# Selection by density within crystals that contain fluorine

This section reports on a search among 10 crystals that contain fluorine for one with a density of 8.0 g/cm³, with a tolerance of 0.2 g/cm³. Each candidate is calculated in turn with PBEsol in Quantum ESPRESSO 7.5.

The table below gives the known mean atomic mass for every candidate.

```
candidate         structure  mean atomic mass (u)
BaAuSF               P4/nmm                  96.3
NaHF2                I4/mcm                  15.5
BaBrF                P4/nmm                  78.7
CsMoF3     cubic perovskite                  57.2
LiAu2F4              spinel                  68.1
KBaF3      cubic perovskite                  46.7
CaTlF3     cubic perovskite                  60.3
LiMnF3                P2_13                  23.8
MgZnH2F2               Cmmm                  21.6
Mg2MoN2F              P-6m2                  31.9
```

Earlier results for crystals that contain fluorine show that those with a higher mean atomic mass mostly have a higher density, and this guides the choice of candidates. The search started from BaBrF, for which the calculated density is 5.3 g/cm³. Because the result is too low, a candidate with a higher mean atomic mass followed, namely BaAuSF with 96.3 u. The calculated value is 7.9 g/cm³. This crystal meets the requirement, and the search is accordingly closed.